# Locating the biaxial strain in the (001) plane at which W3MoO12 (I4mm) reaches the wanted mean nearest-neighbour distance

Task for W3MoO12 (I4mm): tune the biaxial strain in the (001) plane until the mean nearest-neighbour distance hits 1.8782 Å, within 0.0040 Å. All runs use SevenNet-l3i5 in SevenNet. The only settings we can calculate are -2.4, -1.2, 0, +1.2 and +2.4 %.

Starting point −1.2 %. Result: 1.8508 Å. The current value is too low. Because stretching a crystal usually moves its atoms apart, the search continues with +1.2 % and gets 1.8852 Å. The target lies between the results at −1.2 % and +1.2 %, so we run next at 0 %, between them. It gives 1.8675 Å. Neither 0 % nor +1.2 % gives a result within the tolerance of the target value, although 1.8782 Å lies between them and the two settings are neighbours. +1.2 % is closer, at 1.8852 Å. Drawing a straight line between the two results, the target falls at about +0.7 %.